Matching a target electron affinity within a set of films that contain lead

The question is which of 9 films that contain lead reaches an electron affinity of 2.885 eV within 0.050 eV. Calculations with HSE06@PBE in GPAW 26.7.0 address one candidate at a time. The crystal structures were relaxed beforehand with PBEsol.

Previously calculated band gaps of the candidates are as follows.

| candidate | crystal structure | film | band gap (eV) |
|---|---|---|---|
| BaPbTe2(110) | – | 10 Å, Pb at the surface | 1.249 |
| CdPbSe2(100) | Pmn2_1 | 8.1 Å | 1.818 |
| PbGeO3(001) | C2/m | 6.7 Å | 2.967 |
| Pb3TeSe2(010) | P2_1/m | 8.8 Å | 1.381 |
| SnPbSeS(11-20) | R3m | 8.4 Å | 1.400 |
| Pb3TeSeS(11-20) | P3m1 | 4.3 Å | 2.073 |
| Ba3Pb2S5(110) | – | 11 Å, Pb at the surface | 1.289 |
| CdPbO2(010) | P2_1/m | 8.0 Å | 3.138 |
| Pb6TeSe2S3(100) | C2/m | 19.2 Å | 0.613 |

Earlier results for films that contain lead show that those with a larger band gap mostly have a smaller electron affinity. This guides the choice of candidates.

1. SnPbSeS(11-20) is calculated first: 3.337 eV.
2. Above target. Pb3TeSeS(11-20), whose band gap is larger at 2.073 eV, gives 3.118 eV.
3. Linear estimate: target at band gap ≈ 2.789 eV. The closest remaining candidate, PbGeO3(001) at 2.967 eV, gives 3.766 eV.
4. The result for PbGeO3(001) moved away from the target, against the rule of thumb. Band gap is not all that counts. The search continues. A candidate with a larger band gap should bring the value down. The next one is CdPbO2(010), whose band gap is 3.138 eV, and it gives 2.884 eV.

This is the crystal that was sought. The search ends.